The aim is the pressure that brings the volume per atom of AlCo (CsCl type) to 11.517 Å³, within 0.040 Å³. Calculations with PW91 in GPAW 26.7.0 answer this. Runs exist for 0, 3, 6 and 12 GPa and for no other setting.

We start at 12 GPa, which gives 10.972 Å³.
6 GPa is chosen next because the value is too low and pressure lowers the volume per atom. It gives 11.276 Å³.
A straight line through the last two runs reaches the target at about 1.2 GPa. The nearest available setting, 0 GPa, gives 11.630 Å³.
From a straight line through the last two results, the target lies at about 1.9 GPa. We run at 3 GPa, the nearest setting available, and obtain 11.446 Å³.
No setting meets the tolerance. The target 11.517 Å³ lies between the results for the neighbouring settings 0 GPa and 3 GPa, and neither is close enough. The closest is 3 GPa, with 11.446 Å³. Linear interpolation reaches the target at about 1.8 GPa.